# Identification of a crystal with a specified elastic constant C33 among crystals that contain aluminium

It is asked which of 11 crystals that contain aluminium has an elastic constant C33 of 369.7 GPa, within 10.0 GPa. The elastic constant C33 is calculated with PET-MAD-S 1.6+D3(BJ) in UPET for one candidate at a time.

For each candidate, the formation energy has already been calculated. The values are given below.

```json
[
  {"candidate": "AlGa4P5 (R3m)", "formation energy (eV/atom)": -0.5603},
  {"candidate": "Al5GaN6 (P31m)", "formation energy (eV/atom)": -1.5316},
  {"candidate": "Al2TeSe (R3m)", "formation energy (eV/atom)": -0.5869},
  {"candidate": "Y5AlP6 (P-6m2)", "formation energy (eV/atom)": -1.3476},
  {"candidate": "AlCd2AgTe4 (I-42m)", "formation energy (eV/atom)": -0.4795},
  {"candidate": "AlGa2InSb4 (P3m1)", "formation energy (eV/atom)": -0.1891},
  {"candidate": "Al4TeSeS2 (P3m1)", "formation energy (eV/atom)": -0.7891},
  {"candidate": "Al2CS (R3m)", "formation energy (eV/atom)": -0.6328},
  {"candidate": "AlAs (wurtzite)", "formation energy (eV/atom)": -0.5890},
  {"candidate": "Al7Sb4P3 (R3m)", "formation energy (eV/atom)": -0.3479},
  {"candidate": "V3Al3N8 (R-3m)", "formation energy (eV/atom)": -1.0393}
]
```

The selection makes use of the observation, from earlier results for crystals that contain aluminium, that a higher formation energy is mostly accompanied by a lower elastic constant C33.

1. A value of 34.2 GPa results for Al4TeSeS2, the first candidate.
2. The value is too low. The next candidate is therefore Al5GaN6, whose formation energy is lower, at -1.5316 eV/atom, and for which 374.9 GPa is obtained.

This crystal meets the target of 369.7 GPa within the tolerance and is thus the one that was sought. The search required two runs.